**Finding the pressure that gives Nb2WC3 (P-3m1) the wanted density**

This memo records a search for the pressure at which Nb2WC3 (P-3m1) reaches a density of 10.491 g/cm³, give or take 0.020 g/cm³. All runs use PBE in GPAW. Only the following settings can be run: 0, 2.5, 5, 7.5 and 10 GPa.

My first setting was 0 GPa, which gives 10.263 g/cm³. Status: the value is too low. From physics, pressure raises the density. I therefore ran 5 GPa next, which returned 10.418 g/cm³. The straight line through the last two results meets the target at about 7.4 GPa. At 7.5 GPa, the closest setting, the result is 10.492 g/cm³. The result is within tolerance of the target, so no further runs are needed. Total: three runs.